Of 13 crystals that contain aluminium, I want the one whose formation energy is -2.95 eV/atom, within 0.10 eV/atom. Calculations with PBEsol in VASP 6.6.1 are done for one candidate at a time. The volume per atom of each candidate is known from earlier calculations and is listed below.

| candidate | structure | volume per atom (Å³) |
|---|---|---|
| Al2Cu2SeS3 | C2 | 18.826 |
| Ta2Al3 | I4/mmm | 16.373 |
| Al3Ga2InP2N4 | Cm | 14.354 |
| ScTa2AlO8 | P2 | 10.830 |
| Al2Ir | I4/mmm | 14.139 |
| TiAlRu2 | P4/mmm | 13.665 |
| Ti5Al10Co | P4mm | 15.073 |
| Sc2TiAlO6 | P4/mmm | 10.214 |
| Al5InSb2As4 | Pm | 25.779 |
| ZnAlPb | P4mm | 22.067 |
| La2Al3Ga3Pd2Pt2 | P-3m1 | 18.096 |
| NdAlO3 | cubic perovskite | 10.293 |
| Y2AlBN4 | Pm | 11.107 |

Among crystals that contain aluminium, the volume per atom and the formation energy have mostly risen together in earlier results: where the volume per atom is larger, the formation energy is usually higher. The search uses this as a guide.

I start with Al5InSb2As4, which gives -0.26 eV/atom. The result is above the target. I turn to a crystal with a smaller volume per atom, Ti5Al10Co (15.073 Å³), which gives -0.42 eV/atom. That is too high, so the next candidate should have a smaller volume per atom: Sc2TiAlO6, with 10.214 Å³. It gives -2.89 eV/atom. With this, the crystal that meets the target of -2.95 eV/atom is found, and the search ends.